The aim is to find, among 9 crystals of space group Imm2, one with a density of states near the Fermi level of 0.952 states/eV per atom to within 0.030 states/eV per atom. I compute the density of states near the Fermi level for one candidate at a time using r2SCAN+rVV10 in the unnamed plane-wave code. The structures used here had been relaxed beforehand with r2SCAN, a different method.

The following table lists the mean atomic mass of all candidates, which is known beforehand.

\begin{tabular}{lr}
\hline
candidate & mean atomic mass (u) \\
\hline
TaSi4Ge4C & 59.6 \\
AlCuAg & 66.1 \\
Pd3Rh5Mo & 103.3 \\
ZrHfTiN3 & 59.9 \\
Si4Ge4SnC & 53.4 \\
TaPd3Rh5 & 112.8 \\
ZrSi4Ge4C & 50.6 \\
Si4Ge4PbC & 62.2 \\
Pd3Rh5W & 113.1 \\
\hline
\end{tabular}

For crystals of space group Imm2, earlier results indicate that the density of states near the Fermi level is mostly higher where the mean atomic mass is higher. This guides my choice.

1. Si4Ge4SnC is calculated first and gives 0.085 states/eV per atom.
2. The value lies below the target, so I select TaPd3Rh5, with a higher mean atomic mass of 112.8 u. I find 1.006 states/eV per atom.
3. Too high. A crystal with a lower mean atomic mass comes next, namely Pd3Rh5Mo at 103.3 u, which gives 0.959 states/eV per atom.

The value agrees with 0.952 states/eV per atom within the tolerance, so this crystal is the answer to the search.